Effect of biaxial strain in the (001) plane on the density of HfPdSi (Pnma)

At which biaxial strain in the (001) plane does the density of HfPdSi (Pnma) reach 10.415 g/cm³, within 0.040 g/cm³? Calculations with PET-MAD-S 1.6 in UPET 0.3.1 answer this. Values are available at -3, -1.5, 0, +1.5 and +3 %. Other settings have no entries.

At 0 %, the first run gives 10.813 g/cm³. The value so far is too high. Since stretching a crystal usually lowers its density, the next run uses +3 %. It gives 10.401 g/cm³. That is within the tolerance. In total the search took two runs.